# Searching crystals that contain bismuth for a wanted minimum direct gap

Here the search runs over crystals, not settings: 14 crystals that contain bismuth, each calculated in turn with PBE in the unnamed code, until one has a minimum direct gap of 0.347 eV within 0.080 eV.

Each candidate's mean nearest-neighbour distance is known from earlier calculations and is shown below.

| candidate | mean nearest-neighbour distance (Å) |
|---|---|
| CsBi (P2_1/c) | 3.4907 |
| NaBiO2 (P4mm) | 2.2505 |
| GaBiO3 (R-3c) | 2.0778 |
| Ba2BiSbO6 (R-3) | 2.2052 |
| KSn2BiO6 (C2/m) | 2.1060 |
| YAl2BiO6 (I-42m) | 2.0072 |
| LaGa2BiO6 (P-3m1) | 2.0351 |
| Mg4Bi2O9 (P-3c1) | 2.0854 |
| NaZr2BiO6 (Amm2) | 2.0906 |
| Na3BiO4 (I-42m) | 2.1452 |
| Ca2NbBiO6 (Amm2) | 2.0154 |
| LaSc2BiO6 (R32) | 2.1527 |
| Li2NbBiO6 (R-3) | 1.9869 |
| BiHS (P4/nmm) | 2.5963 |

Among crystals that contain bismuth, a larger mean nearest-neighbour distance mostly goes with a smaller minimum direct gap, according to earlier results. This helps us choose. Candidate one is NaZr2BiO6, and its minimum direct gap is 3.802 eV. To come down, we choose CsBi, whose mean nearest-neighbour distance is larger, at 3.4907 Å. Its result is 0.308 eV. So this is the crystal we wanted, found after two runs.